Using CHGNet 0.3.0+D3(BJ) in the chgnet package, we calculate the change in volume per atom of one candidate after another from 8 zirconium-doped crystals until one comes within 0.04 % of 0.44 %.

For each candidate, the distance to the site's neighbours is already known from previous calculations. These values are collected below.

```
candidate,crystal structure,defect,mean distance to neighbours (Å)
Hf3SeS5,P3m1,"Zr-doped, cell of 36 atoms",2.617
Bi2Sb2Te3Se3,R3m,"Zr-doped, cell of 30 atoms",2.715
Sc2AlGaO6,R3,"Zr-doped, cell of 40 atoms",2.124
ScTaO4,I4_1md,"Zr-doped, cell of 36 atoms",2.111
LuYAl2O6,Imm2,"Zr-doped, cell of 40 atoms",2.173
LaYTa2O8,P2,"Zr-doped, cell of 24 atoms",2.155
Li2TaNbO6,R-3,"Zr-doped, cell of 40 atoms",2.094
AlGaO3,R32,"Zr-doped, cell of 40 atoms",2.108
```

Among zirconium-doped crystals, a larger distance to the site's neighbours has mostly gone together with a smaller change in volume per atom in earlier results, and this is used to choose among the candidates. Starting with Zr-doped ScTaO4, we obtain a change in volume per atom of 1.28 %. The result is above the target. We therefore move to a larger distance to the site's neighbours and take Zr-doped LuYAl2O6 (2.173 Å), which gives 0.44 %. That matches the target, 0.44 %, and the search ends here.